### Search over share of Ga replaced by Al for a target density in GaP (zinc blende)

Task for GaP (zinc blende): tune the share of Ga replaced by Al until the density hits 3.80 g/cm³, within 0.09 g/cm³. All runs use PBE in Quantum ESPRESSO. The only settings we can calculate are 0, 25, 50, 75 and 100 %.

First run at 25 %: 3.57 g/cm³. Too low so far, and the direction is unclear from a single run. We add a run at 75 %: 2.73 g/cm³.

From the last two runs a straight line gives roughly 11 %. We take 0 % as the nearest setting. Result: 4.00 g/cm³. The search ends here without a setting that fits. Results for 0 % and 25 % lie on either side of 3.80 g/cm³, and neither is close enough. Of the two, 0 % is closest, giving 4.00 g/cm³. Interpolating linearly between them gives about 12 %.